# Finding the pressure that gives Al4GeC2 (R3m) a chosen volume per atom

The question is this. At which pressure does the volume per atom of Al4GeC2 (R3m) reach 12.3 Å³, within 0.1 Å³? We answer it with calculations using LDA in Quantum ESPRESSO 7.5. Only a fixed set of settings can be run: 0, 4, 8, 12 and 16 GPa.

We start at 0 GPa. The result is 14.0 Å³.

Here the result is too high. Since pressure lowers the volume per atom, we can tell where to look rather than guess. The next run uses 4 GPa, and it yields 13.4 Å³.

Following the straight line through the last two runs leads to about 11.3 GPa. So the next run is at 12 GPa, which yields 12.6 Å³.

A straight line through the last two runs reaches the target at about 15.0 GPa. The nearest available setting is 16 GPa, which gives 12.3 Å³.

That value is near enough to the target, so we stop after four runs.